Using PBE+D4 in CP2K 2026.2, I search for the biaxial strain in the (010) plane at which the mean nearest-neighbour distance of Al3GaInP5 (Imm2) equals 2.351 Å, within 0.003 Å. I can only run the calculation at the following settings: -2.4, -1.2, 0, +1.2 and +2.4 %.

At 0 % the calculation gives 2.382 Å.
My result is too high at this point. Since stretching a crystal usually moves its atoms apart, the next setting should be -2.4 %. It gives 2.352 Å.
This result lies within the tolerance of the target value, so no further run is needed.